### A crystal with a wanted effective electron mass among crystals that contain tin

The task is to find, among 16 crystals that contain tin, a crystal whose effective electron mass is 0.093 mₑ within 0.020 mₑ. Each candidate is computed in turn with PBEsol in GPAW. From earlier calculations we already have the minimum direct gap for every candidate:

```
candidate      structure  minimum direct gap (eV)
GeSnSeS3              P1                     1.72
Sr2ZrSnO6          Fm-3m                     4.21
Tl2SnF6            Fm-3m                     4.30
TiSnPb2O6           I4mm                     2.59
CaCu2SnSe4         I-42m                     0.31
TiSnS2O2            Cmmm                     0.54
ZnSnBi2O6             R3                     3.21
Sr2ZrSnO6           I4/m                     4.10
BaSr2Sn3O9        P4/mmm                     1.89
Ca2ZrSnO6         P4/mmm                     3.16
Si6GeSnO16            C2                     3.93
Sr2CaGa3Sn3H3         R3                     0.57
GaSnCl5             Immm                     1.96
Ba3ZrSn2O9         P-3m1                     2.96
TiSnS4               I-4                     1.22
HfSi2Ge4SnO16       C2/m                     2.13
```

Among crystals that contain tin, earlier results show that the effective electron mass is mostly larger where the minimum direct gap is larger. This rule guides the search.

For Ca2ZrSnO6, the first candidate, the result is 0.328 mₑ. To bring the value down, BaSr2Sn3O9 is calculated (minimum direct gap 1.89 eV, smaller): 0.187 mₑ. Next, a linear estimate gives a minimum direct gap of about 1.04 eV, and TiSnS4, with 1.22 eV, is the closest candidate left. It gives 0.649 mₑ. Contrary to expectation, TiSnS4 takes us further from the target, a sign that minimum direct gap is not all that counts. We continue searching. To bring the result down, the search picks a crystal with a smaller minimum direct gap: CaCu2SnSe4 (0.31 eV). It gives 0.080 mₑ. With this crystal the search ends after four runs.